Finding the share of S replaced by Se that gives Na2S3 (Cmc2_1) the wanted density

I need the share of S replaced by Se at which Na2S3 (Cmc2_1) has a density of 3.902 g/cm³, with a tolerance of 0.080 g/cm³. To find it I ran r2SCAN+rVV10 calculations in VASP 6.6.1 at several settings. I can run the calculation at 0, 16.7, 66.7, 83.3 and 100 % and at no other setting.

My first setting was 0 %, which gives 2.291 g/cm³. I began at one end of the available settings. The value was too low, so the only settings left to try were on one side, and I continued with 66.7 %. It gave 3.375 g/cm³. A linear estimate from the last two points puts the target near 99 %. I ran the closest setting, 100 %, and got 3.919 g/cm³. That is within tolerance, so I stopped there.